Matching a target effective electron mass within a set of crystals of three elements

Here we search among 11 crystals of three elements for a crystal with an effective electron mass of 0.43 mₑ, give or take 0.01 mₑ. Each candidate is calculated separately with LDA in CP2K. The structures used here were not relaxed with the same method but had been relaxed beforehand with PBE.

The minimum direct gap of each candidate is already known from earlier calculations, and the table below lists it.

```
candidate  structure  minimum direct gap (eV)
SiGeO4            Cc                     4.35
ScInO3           R-3                     3.11
ZnSnO3           R32                     0.99
Si3Ge3N8          Pm                     3.35
AlInO3           R32                     2.46
La3YO6           R-3                     3.79
Si4PbC5          R3m                     1.49
Ga3InN4          R3m                     0.45
Al3In2N5        R-3m                     2.11
B3P2N           P3m1                     0.70
Al2AsP           R3m                     1.97
```

We can let earlier results guide the search. Among crystals of three elements, those with a larger minimum direct gap have mostly also shown a larger effective electron mass.

The first candidate is Ga3InN4, and the calculation gives an effective electron mass of 0.08 mₑ.

That falls short of the target, so we move to a larger minimum direct gap and calculate Si3Ge3N8 (3.35 eV). The result is 0.44 mₑ.

This crystal therefore meets the target of 0.43 mₑ within the tolerance, and the search stops after two runs.